Looking for the right maximum zone-centre phonon frequency without LO shift among crystals of space group P-62m

Out of 11 crystals of space group P-62m, which one has a maximum zone-centre phonon frequency without LO shift of 448 cm⁻¹, within 7 cm⁻¹? We calculate maximum zone-centre phonon frequency without LO shift one candidate at a time with MACE-MPA-0 in MACE. The table below collects the mean nearest-neighbour distance of the candidates, as found in earlier calculations.

```
candidate   mean nearest-neighbour distance (Å)
Mo6As5P                                  2.4962
TiNiGe                                   2.4720
Pd6SiGe2                                 2.5198
Sc10Si3Ge3                               2.7597
ZrMoSi                                   2.6370
LiAg2                                    2.7349
ThCdIr                                   2.9035
Hf3As2S3                                 2.5816
VFeB                                     2.1470
Ni6BC2                                   2.0065
Li4Te6CO                                 2.4286
```

Earlier results for crystals of space group P-62m show that those with a larger mean nearest-neighbour distance mostly have a lower maximum zone-centre phonon frequency without LO shift. We can use that to guide the choice.

Starting with ThCdIr, the result is 165 cm⁻¹. Since the result is below the target, we pick VFeB with its smaller mean nearest-neighbour distance of 2.1470 Å. That gives 476 cm⁻¹. Too high. Next is TiNiGe, whose mean nearest-neighbour distance is larger at 2.4720 Å, and it gives 290 cm⁻¹. Too low. Next is Li4Te6CO, whose mean nearest-neighbour distance is smaller at 2.4286 Å, and it gives 452 cm⁻¹. That matches the target of 448 cm⁻¹ within the tolerance, so this crystal is the one we wanted.